### AlN (wurtzite): setting the mean nearest-neighbour distance through the choice of strain along [11-20] under uniaxial stress

Which strain along [11-20] under uniaxial stress brings the mean nearest-neighbour distance of AlN (wurtzite) to 1.8961 Å, within 0.0004 Å? Calculations with PBE in VASP can answer this. Please keep in mind that only -1, 0, +1 and +2 % can be computed. Intermediate settings are not accessible.

At 0 %, the calculation gives 1.9016 Å.

Because stretching a crystal usually moves its atoms apart, and the current value is too high, the appropriate next step is −1 %. The run there gives 1.8960 Å. The result is within the tolerance, which ends the search after two runs.